Aim: find the biaxial strain in the plane normal to [001] at which GaN (P-6m2) has a volume per atom of 9.52 Å³, within 0.02 Å³. The runs use PBEsol in the unnamed code. For reference, the available settings are -2.38, -2.08, 0 and +0.47 %, and no others.

At 0 % the calculation returns 9.94 Å³.

-2.08 % was chosen next because stretching a crystal usually gives it more volume and the last value was too high. It comes out at 9.57 Å³.

A straight line through the last two runs reaches the target at about -2.36 %. The nearest setting available is -2.38 %, which gives 9.52 Å³.

This meets the target of 9.52 Å³ to within the tolerance, and the search ends.

For the record, every run described above, oldest first:

\begin{tabular}{lr}
\hline
strain (\%) & volume per atom (Å³) \\
\hline
0 & 9.94 \\
-2.08 & 9.57 \\
-2.38 & 9.52 \\
\hline
\end{tabular}